The question in this section is which of 10 crystals of four elements has an effective electron mass of 0.241 mₑ, to within 0.050 mₑ. The effective electron mass was calculated one candidate at a time with TPSS in Quantum ESPRESSO. All structures had first been relaxed with PBEsol, and these relaxed structures were then used for the calculations. Earlier calculations give the minimum direct gap for every candidate, as shown in the following table.

```
candidate	structure	minimum direct gap (eV)
YScAl2O6	P4/mmm	2.770
NaLaTi2O6	P4/mmm	2.433
BaCa2Ti3O9	Cmmm	2.321
Ba2HfTiO6	Pmm2	2.805
Zn6CdHgS8	P3m1	1.045
MgZn6HgS8	P3m1	1.302
BaSrTi2O6	Amm2	2.270
LaYAl2O6	P4/mmm	3.662
Sr2HfTiO6	Pmm2	2.921
Zn2CdHgS4	Cm	1.056
```

Earlier results for crystals of four elements show that those with a larger minimum direct gap mostly have a larger effective electron mass, and this was used to guide the choice of candidates. I began with Sr2HfTiO6, which gives 1.435 mₑ. As this is too high, a crystal with a smaller minimum direct gap was needed, and Zn6CdHgS8, at 1.045 eV, gives 0.194 mₑ. Since this is within the tolerance, the search ended here with the crystal that was being looked for, having needed two runs.